For NaHg2 (P6/mmm), the thickness of a film with (10-10) faces is varied until the work function equals 3.708 eV within 0.020 eV. All runs use r2SCAN in VASP 6.6.1. Prior to these calculations, all structures had been relaxed with PBE. The available settings are limited to 4.5, 9, 13.5 and 17.9 Å.

At 17.9 Å, the first result is 3.807 eV.

An extreme setting was used first and produced a result above the target. Only one side of the range is left to search. 9 Å gave 3.713 eV. This is close enough to the target. The search was completed in two runs.